The goal is a crystal with a density of 5.04 g/cm³, within 0.40 g/cm³. The candidates are 13 crystals that contain silver. We compute them one after another with HSE06 in the unnamed plane-wave code.

The table below lists the known mean atomic mass of each candidate.

```json
[
  {"candidate": "AgPt3 (I4/mmm)", "mean atomic mass (u)": 173.28},
  {"candidate": "AgGaS2 (P3m1)", "mean atomic mass (u)": 60.43},
  {"candidate": "CdAg2PbTeS3 (Cm)", "mean atomic mass (u)": 94.89},
  {"candidate": "In7Ag (P-6m2)", "mean atomic mass (u)": 113.95},
  {"candidate": "Co2Cu2AgAuSn2 (Pmmm)", "mean atomic mass (u)": 98.40},
  {"candidate": "Ag4Au4Sn (Imm2)", "mean atomic mass (u)": 148.67},
  {"candidate": "In2Ag2SnSb (P-4m2)", "mean atomic mass (u)": 114.31},
  {"candidate": "Ag3TeC3S2N3 (Cm)", "mean atomic mass (u)": 49.45},
  {"candidate": "Ga2CuAgTe2SeS (P1)", "mean atomic mass (u)": 84.64},
  {"candidate": "AlAg2 (Cmcm)", "mean atomic mass (u)": 80.91},
  {"candidate": "Ca2GaAgSe4 (I-42m)", "mean atomic mass (u)": 71.70},
  {"candidate": "NbAgN2 (R-3m)", "mean atomic mass (u)": 57.20},
  {"candidate": "CdAg2GeTe4 (I-42m)", "mean atomic mass (u)": 113.90}
]
```

Earlier results for crystals that contain silver show that a higher mean atomic mass mostly goes with a higher density. This trend guides the choice of candidates. The first candidate is AlAg2. Its density comes out as 8.02 g/cm³. Since the value is above the target, we try AgGaS2, with a lower mean atomic mass of 60.43 u. This gives 5.29 g/cm³. The target, 5.04 g/cm³, is thus met by this crystal. In total the search took two runs.